### How the shear strain ε_xy sets the band gap of KTaO3 (cubic perovskite)

We want to find the shear strain ε_xy at which the band gap of KTaO3 (cubic perovskite) reaches 2.12 eV, within 0.01 eV. To answer this, we run PBE calculations in the unnamed plane-wave code. Calculations can be run only at the settings 0, +0.33, +0.67, +1, +1.67 and +2 %.

At 0 %, the first calculation yields 2.16 eV.

Too high at the first, end-of-range setting. That leaves settings on one side only. The next, +0.67 %, gives 2.14 eV.

We moved in the right direction but did not go far enough. The next run is at +1 %, further on, and gives 2.12 eV.

This is within the tolerance, so the search ends here.